The task is to find which of 9 crystals with the zinc-blende structure has a band gap of 3.2 eV, within 0.1 eV. The band gap is calculated for one candidate at a time with LDA in Quantum ESPRESSO 7.5. We did not relax the structures with the same method: that step was done with r2SCAN. The following table gives the known mean atomic mass of each candidate.

| candidate | mean atomic mass (u) |
|---|---|
| ZnO | 41 |
| InN | 64 |
| PdTe | 117 |
| AlN | 20 |
| AlP | 29 |
| BP | 21 |
| HgSe | 140 |
| CdSe | 96 |
| GaSb | 96 |

Among crystals with the zinc-blende structure, a higher mean atomic mass has mostly gone with a smaller band gap in earlier results, and the search uses this to choose the next candidate.

First up is HgSe, with a result of 0.0 eV. Since the value is too low, we pick AlN, whose mean atomic mass is lower at 20 u. The calculation gives 3.2 eV. That settles it after two runs: this crystal is the one we were looking for.